So we have 13 crystals of three elements to pick from. Target transverse speed of sound: 1.6 km/s, tolerance 0.1 km/s. Calculations are MACE-MPA-0 in MACE, one crystal at a time. Each candidate has a known volume per atom from earlier calculations. They are listed below.

```
candidate  structure  volume per atom (Å³)
GaAl3As4       P-43m                 23.48
In6As5P           Pm                 29.15
NiCu3Ir4          P2                 13.23
ScTaO4          Cmmm                 12.17
Co3Ag3Sn2       Pmm2                 16.25
CdZnS2           R3m                 23.13
SrGe6N8         Imm2                 14.13
GdGa3O6           R3                 11.13
MgGeAs2        I-42d                 25.64
In2Ni3Bi2       C2/m                 19.84
Hf2SiN4         Imma                 11.65
Ga3BAs4        P-43m                 21.11
CsInS2        I4/mcm                 32.08
```

Earlier results for crystals of three elements show a pattern. Those with a larger volume per atom mostly have a lower transverse speed of sound. We use that to pick the next candidate.

Let's begin with MgGeAs2. We get 2.2 km/s. Above target. Next is CsInS2, whose volume per atom is larger, at 32.08 Å³. We get 1.7 km/s. That matches 1.6 km/s. This is the one. It took two runs.